The question addressed here is which of 11 crystals that contain chlorine reaches a density of states near the Fermi level of 0.672 states/eV per atom, allowing a deviation of 0.020 states/eV per atom. Candidates were calculated singly with PBEsol in CP2K 2026.2. The known mean atomic masses of the candidates are as follows.

| candidate | structure | mean atomic mass (u) |
|---|---|---|
| Cu2AsCl | P3m1 | 59.37 |
| Mn3NCl3 | Pm-3m | 40.74 |
| Ta2Au2P3Cl3 | Amm2 | 95.51 |
| Ni3NCl3 | Pm-3m | 42.35 |
| SnPbPCl | R3m | 98.08 |
| VCl2 | fluorite | 40.61 |
| Na2Ta2P3Cl3 | Amm2 | 60.72 |
| CsTlCl3 | cubic perovskite | 88.73 |
| In2NiCl4 | I4/mmm | 61.45 |
| CsCuBrCl2 | Cmcm | 69.45 |
| GeSnPCl | R3m | 64.44 |

For crystals that contain chlorine, earlier results indicate that the density of states near the Fermi level is mostly lower where the mean atomic mass is higher. The choice of candidates follows this tendency.

The value obtained for VCl2, the starting candidate, is 0.697 states/eV per atom. As the result exceeds the target, the search moves to a higher mean atomic mass. The next candidate, Ni3NCl3 (42.35 u), yields 0.680 states/eV per atom. This is the crystal that was looked for, and the search concludes after two runs.